# Which biaxial strain in the (010) plane gives PtMo (Pmma) the mean nearest-neighbour distance we want

At what biaxial strain in the (010) plane does the mean nearest-neighbour distance of PtMo (Pmma) come to 2.714 Å, to within 0.002 Å? I looked for it with SevenNet-l3i5, run in SevenNet. The settings available to me are -2.4, -1.6, -0.8 and 0 %, and nothing in between.

Starting at 0 %, I got 2.754 Å.
Right now the value is too high. Since stretching a crystal usually moves its atoms apart, I moved to −1.6 %. The value there is 2.732 Å.
The linear estimate from the last two runs is about −2.91 %. I used −2.4 %, the closest setting, and got 2.714 Å.
That result meets the target within the tolerance. No further runs are needed.